**Finding the strain along [110] under uniaxial stress at which Ca3SbN (Pm-3m) has the wanted density**

For Ca3SbN (Pm-3m), the task is to tune the strain along [110] under uniaxial stress until the density is 3.812 g/cm³, within 0.005 g/cm³. Each setting is calculated with PBEsol in Quantum ESPRESSO. The calculations can be done at -2, -1, 0, +1 and +2 % and at no other settings.

The search begins at 0 %, with a result of 3.836 g/cm³. Our current value was too high. Physics helps here: stretching a crystal usually lowers its density. That fixes the side of the next setting, +2 %, and the run there gave 3.785 g/cm³. Taking a straight line through the last two runs, we expect the target near +0.9 %. The run at +1 %, the nearest setting available, gives 3.810 g/cm³. That result falls inside the tolerance, and the search ends after three runs.